Selection of a crystal with a target ionisation energy from films that contain silicon

To find which of 9 films that contain silicon has an ionisation energy of 8.0 eV within 0.1 eV, calculations with MS2 in VASP were carried out candidate by candidate. The crystal structures had previously been relaxed with PBEsol. For each candidate, the band gap is known from previous calculations and is shown in the table below.

| candidate | crystal structure | film | band gap (eV) |
|---|---|---|---|
| Si3N4(0001) | P6_3/m | 7.3 Å | 2.19 |
| SiGeO4(010) | Cmmm | 12.3 Å | 2.64 |
| Si5Se2O8(001) | – | 9 Å, Se at the surface | 2.82 |
| HfSiO4(010) | Cmmm | 16.3 Å | 1.63 |
| SiO2(001) | P4_32_12 | 9.1 Å | 3.58 |
| Si3Ge2Sn(010) | Imm2 | 8.1 Å, H-capped | 1.23 |
| SiS2(110) | I-42d | 13.3 Å | 2.77 |
| TiSiC2(11-20) | P3m1 | 9.7 Å | 1.14 |
| SnSiO4(010) | Cmmm | 12.9 Å | 1.78 |

In the search, use was made of the tendency, seen in earlier results for films that contain silicon, of a larger band gap to go mostly with a higher ionisation energy. The calculation for Si3Ge2Sn(010), taken first, gave 4.7 eV. As the value fell short of the target, SiO2(001), whose band gap is larger at 3.58 eV, was calculated next and gave 8.1 eV. This crystal was therefore identified as the one sought, after two runs.